# Tuning the transverse strain of MgZn3O4 (Pmm2) by strain along [100] under uniaxial stress

The target is a transverse strain of -0.619 % for MgZn3O4 (Pmm2), within 0.060 %. We calculate with rigid-ion Morse in LAMMPS 22 Jul 2025 to locate the strain along [100] under uniaxial stress that gives it. Runs are available at -1.6, -0.8, +0.8 and +1.6 % and at no other setting.

The search begins at -0.8 %, which gives 0.310 %.
The value so far is too high. Since a crystal that is stretched in one direction usually shrinks across it, the search moves to +0.8 %, which gives -0.314 %.
The last two runs define a straight line that hits the target at about +1.58 %. We calculate at the nearest available setting, +1.6 %, which gives -0.644 %.
This falls inside the tolerance, and no further run is needed.